**Finding the pressure at which Al4CuPt (Cmmm) reaches a target density**

We want the pressure at which Al4CuPt (Cmmm) has a density of 6.069 g/cm³. A tolerance of 0.030 g/cm³ is allowed. The runs use PBEsol in VASP 6.6.1. The available settings are 0, 3, 6, 9 and 12 GPa. No other values can be run.

The search begins at 9 GPa, where the value is 6.501 g/cm³. We try 6 GPa next, because the value is too high and pressure raises the density. The run gives 6.371 g/cm³. The last two runs define a straight line. It meets the target at roughly -1.0 GPa. At 0 GPa, the nearest setting, we get 6.082 g/cm³. This is within the tolerance. The search ends after three runs.